Among 9 crystals of space group P1, we look for one with a formation energy of -1.964 eV/atom, to within 0.100 eV/atom. Each candidate is calculated in turn with MACE-MPA-0+D3(BJ), using MACE. Earlier calculations give the mean nearest-neighbour distance of each candidate, as listed below.

| candidate | mean nearest-neighbour distance (Å) |
|---|---|
| Mg3ZnSi4P8 | 2.296 |
| Cd5Hg3Te6SeS | 2.717 |
| P8Se11S | 2.279 |
| Al3Ga2InAs4P2 | 2.408 |
| Mg3ZnSi2Ge2O12 | 1.758 |
| ZrHf3O8 | 2.078 |
| Hg2GeSnAsP3 | 2.419 |
| Hg2GeSnAs3P | 2.458 |
| ZrHfBr2Cl6 | 2.422 |

Earlier results for crystals of space group P1 show that those with a larger mean nearest-neighbour distance mostly have a higher formation energy, and this guides the choice.

1. First we calculate ZrHf3O8 and obtain -3.747 eV/atom.
2. The value falls short, so we go to ZrHfBr2Cl6, whose mean nearest-neighbour distance of 2.422 Å is larger. We obtain -1.962 eV/atom.

This is the crystal we were looking for, and the search ends here.